I am looking for the biaxial strain in the (111) plane at which the strain normal to the plane of CsRbSnI6 (F-43m) comes to 0.89 % (within 0.09 %), using PBEsol in the unnamed code. I have set up calculations at -1.5, -0.75, +0.75 and +1.5 % only. Settings between these values are not possible.

My first calculation was at +1.5 %. The result is -0.87 %.

The value so far was too low. Since a crystal that is stretched in a plane usually gets thinner across it, I moved to +0.75 %, on the side this points to, and obtained -0.44 %.

A straight line through the last two runs reaches the target at about -1.57 %. The nearest available setting is -1.5 %, which gives 0.90 %.

This result lies within the tolerance, and I ended the search at this point.

The following table gathers the runs discussed above, listed in the sequence in which I performed them.

| strain (%) | normal strain (%) |
|---|---|
| 1.5 | -0.87 |
| 0.75 | -0.44 |
| -1.5 | 0.90 |